On the biaxial strain in the (10-10) plane required for a given density of Ga4InAs2P3 (R3m)

The task is to find the biaxial strain in the (10-10) plane at which the density of Ga4InAs2P3 (R3m) reaches 4.661 g/cm³, within 0.010 g/cm³. This is answered by calculations with MACE-MPA-0+D3(BJ) in MACE. The settings for which runs can be made are limited to -2, -1, 0, +1 and +2 %. Values between or beyond these cannot be calculated.

At -2 %, the first calculation yields 4.841 g/cm³. With the value too high, the choice of the next setting follows from physics: stretching a crystal usually lowers its density. The run at 0 % gives 4.725 g/cm³. Taking the last two runs and assuming a straight line, the target is expected near +1.1 %. The nearest possible setting is +1 %, and it gives 4.668 g/cm³. The target is thus met within the tolerance, and the search concludes after three runs.

All of the runs discussed above appear in the following table, in chronological order.

| strain (%) | density (g/cm³) |
|---|---|
| -2 | 4.841 |
| 0 | 4.725 |
| 1 | 4.668 |